# Finding the biaxial strain in the (110) plane that gives CdO (rock salt) a chosen volume per atom

We want the volume per atom of CdO (rock salt) to come to 13.15 Å³, give or take 0.02 Å³, by changing the biaxial strain in the (110) plane. Each run is a calculation with PET-MAD-S 1.6 in UPET. Only the following settings are available for runs: -1, 0, +1 and +2 %.

We begin at 0 % and obtain 13.01 Å³.

Because stretching a crystal usually gives it more volume, a result that is too low points toward +1 %. Running at +1 %, we obtain 13.15 Å³. Since this is within the tolerance, the search is finished after two runs.